## A search among films with (100) faces for a wanted work function

We seek, among 9 films with (100) faces, a crystal with a work function of 4.33 eV. A deviation of 0.06 eV is accepted. Each candidate is calculated separately with LDA, using the unnamed plane-wave code. The mean nearest-neighbour distance of each candidate is known from earlier calculations. The values are listed below.

| candidate | crystal structure | film | mean nearest-neighbour distance (Å) |
|---|---|---|---|
| Ni4Si2GeSn(100) | – | 9 Å, Sn at the surface | 2.3109 |
| TaRe(100) | Cmmm | 7.9 Å | 2.6187 |
| Mn2SO3(100) | – | 9 Å, S at the surface | 1.8930 |
| AlNi3Ge2(100) | – | 8 Å, Al at the surface | 2.3106 |
| TaNbN2(100) | Imm2 | 5.8 Å | 2.0859 |
| TiCoNiSi6(100) | I4mm | 7.2 Å | 2.3114 |
| Co3Pd2PtSO5(100) | – | 13 Å, S at the surface | 1.9033 |
| V2CuO6(100) | P-1 | 6.7 Å | 1.7142 |
| WMoSi4(100) | Cmmm | 9.0 Å | 2.5108 |

For films with (100) faces, earlier results indicate that the mean nearest-neighbour distance and the work function tend to move in opposite directions. This informs which candidate to try.

A first calculation, for V2CuO6(100), gives a work function of 6.49 eV. The result lies above the target. We therefore turn to a crystal with a larger mean nearest-neighbour distance: WMoSi4(100), at 2.5108 Å. Its value is 4.52 eV. A straight line through the last two results puts the target at a mean nearest-neighbour distance of about 2.5876 Å. Of the remaining candidates, TaRe(100) comes nearest, at 2.6187 Å. It gives 4.32 eV. With this result the target is met. The search ends here.